The question is at what biaxial strain in the (10-10) plane the mean nearest-neighbour distance of Mg2Ni (P6_222) reaches 2.6550 Å, to within 0.0008 Å. It is answered by calculations with MACE-MPA-0 in MACE. Worth bearing in mind that runs are limited to -0.75, 0, +0.75 and +1.5 %.

The first run, at 0 %, gives 2.6497 Å. +1.5 % was chosen next because stretching a crystal usually moves its atoms apart and the last value was too low. It comes out at 2.6576 Å. Drawing a straight line through the last two points puts the target near +1.01 %. We run the nearest available setting, +0.75 %, and get 2.6535 Å. Neither +0.75 % nor +1.5 % is close enough, although 2.6550 Å lies between their results and no setting exists in between. The nearer of the two is +0.75 %, at 2.6535 Å. A linear estimate gives roughly +1.02 % for the target.